Which of the crystals that contain platinum has the shear modulus we need

Goal: find, among 11 crystals that contain platinum, a crystal whose shear modulus is 89.5 GPa give or take 2.0 GPa. Method: PBEsol, code: unnamed code, one crystal per run.

The table below lists the formation energy of each candidate, taken from earlier calculations.

```
candidate	formation energy (eV/atom)
PtAs (NiAs type)	-0.255
Pd2Pt7 (P-31m)	-0.019
AlInPt6 (P4/mmm)	-0.540
TaPt (P4/nmm)	-0.620
PtBi (NiAs type)	-0.264
Pt6SiGe2 (P-62m)	-0.487
AlCuPt2 (I4/mmm)	-0.715
PtSn (NiAs type)	-0.600
PtSb (NiAs type)	-0.410
TaPt (P4/mmm)	-0.668
ThLaPt4Si4 (Cmmm)	-1.070
```

Earlier results for crystals that contain platinum show that those with a higher formation energy mostly have a lower shear modulus. We use this to guide the choice among the candidates. For TaPt (P4/mmm), the first candidate, the shear modulus is 130.8 GPa. That is too high, so next we take a crystal with a higher formation energy: PtBi, whose formation energy is -0.264 eV/atom. It gives 34.2 GPa. From the two latest results, a straight line gives a formation energy of roughly -0.495 eV/atom. Among those left, Pt6SiGe2 is nearest with -0.487 eV/atom, and its result is 46.0 GPa. Below target, so we go to TaPt (P4/nmm), whose formation energy is lower at -0.620 eV/atom. Result: 89.0 GPa. That is close enough to 89.5 GPa, and this crystal is the one we were after.